At which strain along [100] under uniaxial stress does the volume per atom of Na2TaNbO6 (P4/mmm) come to 11.90 Å³, within 0.02 Å³? The question was answered with PBEsol calculations carried out in VASP. Runs are available at -4.5, -3, -1.5 and 0 % and at no other settings, which means the setting in question can only be one of these.

The initial run is made at 0 % and gives 12.29 Å³.

It is known that stretching a crystal usually gives it more volume. With the current value too high, this pointed the search toward −1.5 %, and the run there gave 12.15 Å³.

Drawing a straight line through the two most recent points puts the target at roughly −4.2 %, and the run at −4.5 %, the nearest available setting, yields 11.89 Å³.

The result is within the tolerance of the target, which concludes the search.